The question is which strain along [100] under uniaxial stress gives TaCo2Ru (P4/mmm) a density of 13.06 g/cm³, to within 0.01 g/cm³, and it is answered by r2SCAN calculations in GPAW. Calculations are available only at -1.2, 0, +1.2 and +2.4 %, so the answer has to be chosen from among these settings.

A first calculation at +1.2 % yields 12.98 g/cm³. We know that stretching a crystal usually lowers its density. With the value so far too low, this tells us to continue with 0 %, and that run yields 13.02 g/cm³. Taking the last two runs as points on a straight line puts the target at roughly -1.2 %. Running at -1.2 %, as near to that as the settings allow, gives 13.06 g/cm³. The result agrees with 13.06 g/cm³ to within the tolerance, and no further runs are needed.